The question is which pressure brings the band gap of NaLi2Sb (Heusler) to 1.54 eV, within 0.01 eV. Calculations with G0W0@PBE in VASP answer it. Before these calculations, each structure was relaxed with PBEsol. The available settings are 0, 2.5, 5 and 7.5 GPa. No others can be run.

Run one is at 0 GPa. It gives 1.47 eV. The first setting lay at the edge of the range. The resulting value was too low. The search could only continue in one direction. It continued with 5 GPa. The value there is 1.58 eV. The linear estimate from the last two runs is about 3.2 GPa. The closest setting on offer is 2.5 GPa. The result is 1.54 eV. This is close enough to 1.54 eV. The search is complete.